### Tuning the band gap of Li2TaBiO6 (R3) through the shear strain between [0001] and [11-20]

The task is to find the shear strain between [0001] and [11-20] at which Li2TaBiO6 (R3) has a band gap of 1.504 eV, to within 0.005 eV, using calculations with PBEsol in VASP. For this task, the runs have been set up at 0, +1.5, +3 and +4.5 % and at no other settings.

At +1.5 %, where we start, the calculation gives 1.577 eV.
This is too high, and from a single run we cannot tell which way to go, so we make a second run at +3 %. It gives 1.543 eV.
A linear estimate from the last two runs puts the target at roughly +4.7 %. The nearest setting available is +4.5 %, which gives 1.506 eV.
This meets the target of 1.504 eV within the tolerance, and the search is complete.